Among crystals with the wurtzite structure, a crystal with the wanted band gap

Goal: find, among 9 crystals with the wurtzite structure, a crystal whose band gap is 2.31 eV give or take 0.09 eV. Method: WC, code: FLEUR MaX-R8.1, one crystal per run. Keep in mind that the geometries were taken from a PBEsol relaxation done beforehand.

For every candidate we already know the mean atomic mass. It is listed below.

| candidate | mean atomic mass (u) |
|---|---|
| GaP | 50.35 |
| AlP | 28.98 |
| BP | 20.89 |
| GaN | 41.87 |
| MoN | 54.98 |
| BeS | 20.54 |
| InS | 73.44 |
| InP | 72.90 |
| CdO | 64.20 |

A useful guide for crystals with the wurtzite structure: in earlier results, a higher mean atomic mass mostly came with a smaller band gap. We choose candidates with this in mind.

For CdO, the first candidate, the band gap is 0.00 eV.

Below target, so we go to BP, whose mean atomic mass is lower at 20.89 u. Result: 0.86 eV.

Too low. The next candidate is BeS, with a lower mean atomic mass of 20.54 u, and it gives 3.46 eV.

This search ended without a match. Going by the results so far and the rule that guided the search, the crystal we want should have a mean atomic mass between 20.54 u and 20.89 u, but none of the candidates we have not yet tried falls in that range. The closest we came was BeS, at 3.46 eV.